Which of 9 crystals of the CsCl type that contain copper has a Young's modulus of 176.34 GPa, give or take 4.00 GPa? To answer this, we calculate the Young's modulus of one candidate after another, using PET-OMAD-S in UPET.

The table below lists the mean nearest-neighbour distance of every candidate, taken from earlier calculations.

| candidate | mean nearest-neighbour distance (Å) |
|---|---|
| ZnCu | 2.519 |
| YCu | 2.965 |
| CuPd | 2.565 |
| CuIr | 2.543 |
| BeCu | 2.308 |
| LaCu | 3.098 |
| ScCu | 2.779 |
| HfCu | 2.769 |
| TiCu | 2.629 |

Since earlier results for crystals of the CsCl type that contain copper show that those with a larger mean nearest-neighbour distance mostly have a lower Young's modulus, we let the mean nearest-neighbour distance guide our choice.

Our first choice is CuIr. Its Young's modulus is 161.75 GPa. That falls short of the target, so we move to ZnCu, which has a smaller mean nearest-neighbour distance of 2.519 Å. The calculation gives 86.01 GPa. Contrary to the rule of thumb, ZnCu takes us further from the target. Clearly the mean nearest-neighbour distance does not decide everything, and the search goes on. Since we are below the target, the next candidate should have a smaller mean nearest-neighbour distance. We choose BeCu, whose mean nearest-neighbour distance is 2.308 Å, and get 175.42 GPa. This matches the target of 176.34 GPa, so the search stops after three runs.